Sought is the biaxial strain in the (0001) plane at which Al5B2As5P2 (R3m) has a density of 3.57 g/cm³, within 0.01 g/cm³. Calculations with GFN1-xTB in tblite are used. Calculations can be carried out only at 0, +1, +2 and +3 %.

The calculation at 0 % yields 3.71 g/cm³. It is known that stretching a crystal usually lowers its density. With the current value too high, +1 % was therefore chosen next, and 3.66 g/cm³ was obtained.

From a straight line through the last two results, the target is expected at about +2.8 %. The run at +3 %, the nearest possible, gives 3.56 g/cm³. This is within the tolerance, and the search ends.